We want to find which of 8 crystals of space group C222_1 has a shear modulus of 70.80 GPa, within 1.00 GPa. We calculate the shear modulus for one candidate at a time with r2SCAN in the unnamed plane-wave code.

The following table shows the volume per atom of the candidates, which earlier calculations provide.

| candidate | volume per atom (Å³) |
|---|---|
| Ga2CuPSeS | 20.2 |
| AlGaInAs3 | 24.6 |
| SiO2 | 14.9 |
| AlGa2Sb3 | 29.1 |
| AlIn2Sb3 | 33.1 |
| AlB2Sb3 | 21.6 |
| SiCO4 | 10.1 |
| NaLiAl2O4 | 11.5 |

Earlier results show a trend for crystals of space group C222_1. When their volume per atom is larger, their shear modulus is mostly lower, so I let this guide the choice. The first candidate is SiO2, and its shear modulus is 27.64 GPa. To raise the result, we look for a crystal with a smaller volume per atom. SiCO4, at 10.1 Å³, gives 70.46 GPa. The result falls within the tolerance, so this is the crystal the search is after.